Target for this search: a density of 4.4 g/cm³, within 0.4 g/cm³, among 16 crystals of four elements. Candidates are calculated in turn with PBE in VASP 6.6.1.

Each candidate comes with a known mean atomic mass, listed here.

| candidate | structure | mean atomic mass (u) |
|---|---|---|
| MnFeSO | Cm | 39.7 |
| Zr2Hf2CN3 | R-3m | 74.2 |
| HfTi2NbSi4 | Pmmm | 59.9 |
| WSiGe2O8 | Immm | 40.4 |
| Ti4AlCN4 | R3m | 28.6 |
| Y2Sc4AlN7 | R3m | 34.5 |
| KCuPbN2 | P-4m2 | 67.6 |
| Mg6Al3BS12 | Pm | 28.3 |
| TaWSiGe | Pmm2 | 116.4 |
| Ta2WCN2 | P3m1 | 97.6 |
| Ca6BiPCl6 | P4/mmm | 49.5 |
| Be2Hg2SeS3 | P3m1 | 74.3 |
| ZrWN2O2 | Pc | 55.8 |
| Li4CS6O | P31m | 20.7 |
| Al2InAsP2 | P3m1 | 50.9 |
| CoNiRu2Si8 | R-3m | 45.4 |

The choice of candidates draws on earlier results for crystals of four elements, in which those with a higher mean atomic mass mostly show a higher density.

For the first candidate, Ta2WCN2, the density comes out at 14.9 g/cm³. Since the result is too high, Li4CS6O is chosen next for its lower mean atomic mass of 20.7 u, and it gives 2.2 g/cm³. Next, Y2Sc4AlN7 is chosen, since its mean atomic mass of 34.5 u lies nearest to the 34.0 u given by a straight line through the last two results. It gives 4.8 g/cm³. Being within the tolerance, this crystal concludes the search.